Search over pressure for a target band gap in BaGe3SnO9 (P-6c2)

The task for BaGe3SnO9 (P-6c2) is to find the pressure that brings its band gap to 3.546 eV, within 0.030 eV, using PBEsol calculations in VASP 6.6.1. Of all possible settings, only 0, 4, 8 and 16 GPa can be used in a run.

At 0 GPa, the first calculation returns 2.927 eV. With the starting run at the edge of the range and its value too low, all remaining candidates lie on one side. Result for 8 GPa: 3.304 eV.

Fitting a straight line to the last pair of runs points to about 13.1 GPa. At 16 GPa, the nearest setting on offer, the result is 3.532 eV. That is within tolerance, so the search stops here.